The target is a mean nearest-neighbour distance of 1.536 Å for VMnB2O6 (R-3), within 0.001 Å, and the setting to find is the biaxial strain in the (0001) plane. The runs used SevenNet-l3i5 in SevenNet 0.13.0. The available settings for runs are -1.6, -0.8, 0, +0.8 and +1.6 %, and no others.

The first run, at 0 %, gives 1.529 Å. The value so far is too low. Since stretching a crystal usually moves its atoms apart, the next run was +1.6 %, which gave 1.536 Å. The result is within the tolerance. The search is finished after two runs.